We want the shear strain between [100] and [010] at which the minimum direct gap of ScAlGa2N4 (Pm) comes to 2.66 eV, give or take 0.01 eV, and we are finding it with PBEsol in Quantum ESPRESSO. The available settings are 0, +2.25, +4.5 and +6.75 %, and nothing in between can be run.

The first run, at 0 %, gives 2.76 eV. A value that is too high from the very end of the range narrows things down to one side. Our next run therefore used +2.25 %, and it returned 2.73 eV. From the last two points, a straight line hits the target at roughly +7.5 %. The closest setting on offer is +6.75 %, with a result of 2.58 eV. The linear estimate from the two most recent runs is about +4.3 %, so we went to the nearest available setting, +4.5 %. That gives 2.66 eV. That is within the tolerance, so the search ends here after four runs.